**Which of the crystals that contain indium has the wanted minimum direct gap**

Target: minimum direct gap equal to 1.017 eV within 0.040 eV, among 10 crystals that contain indium. Method r2SCAN+D3(BJ), code VASP, one candidate per run. All calculations use structures relaxed previously with PBE+D3(BJ). Mean atomic mass is available for all candidates beforehand:

```json
[
  {"candidate": "InB6N7", "structure": "Fmm2", "mean atomic mass (u)": 19.84},
  {"candidate": "Al2Ga5InS8", "structure": "P3m1", "mean atomic mass (u)": 48.37},
  {"candidate": "Al2Ga5InSe8", "structure": "P3m1", "mean atomic mass (u)": 71.82},
  {"candidate": "In8TeSe6S", "structure": "R3m", "mean atomic mass (u)": 97.00},
  {"candidate": "InBiTeSe2", "structure": "R3m", "mean atomic mass (u)": 121.87},
  {"candidate": "Al2Ga5InTe8", "structure": "P3m1", "mean atomic mass (u)": 96.14},
  {"candidate": "In2PCl", "structure": "R3m", "mean atomic mass (u)": 74.02},
  {"candidate": "InTe", "structure": "R3m", "mean atomic mass (u)": 121.21},
  {"candidate": "Ga4In4Se5S3", "structure": "P3m1", "mean atomic mass (u)": 76.83},
  {"candidate": "GaIn3Se4", "structure": "P3m1", "mean atomic mass (u)": 91.26}
]
```

Among crystals that contain indium, a higher mean atomic mass has mostly gone with a smaller minimum direct gap in earlier results, so the search uses that.

The calculated minimum direct gap of InB6N7, the first candidate, is 3.879 eV.

That is above target. Next is InTe, with a higher mean atomic mass of 121.21 u. Result: 0.629 eV.

Linear estimate from the last two points: mean atomic mass about 109.11 u. Nearest candidate left: In8TeSe6S at 97.00 u. Result: 0.718 eV.

Since the value is too low, a lower mean atomic mass is needed. GaIn3Se4, with 91.26 u, gives 0.732 eV.

Below target, so the next candidate has a lower mean atomic mass: Ga4In4Se5S3 at 76.83 u. It gives 1.016 eV.

This crystal meets the target within the tolerance. Total: five runs.